Si4Ge5Sn (I-4m2): the biaxial strain in the (001) plane required for a given mean nearest-neighbour distance

Calculations with PET-OMat-S in UPET were used to find the biaxial strain in the (001) plane at which Si4Ge5Sn (I-4m2) has a mean nearest-neighbour distance of 2.434 Å, within 0.002 Å. The settings at which runs are possible are limited to -3.6, -2.4, -1.2 and 0 %.

A first run was made at 0 % and gave 2.458 Å. It is known that stretching a crystal usually moves its atoms apart. With the current value too high, the search was therefore moved to −1.2 %, where 2.446 Å was found. The last two runs, joined by a straight line, reach the target at about −2.4 %. The run at −2.4 %, the nearest available setting, gave 2.434 Å. This lies within the tolerance, and the search was stopped after three runs.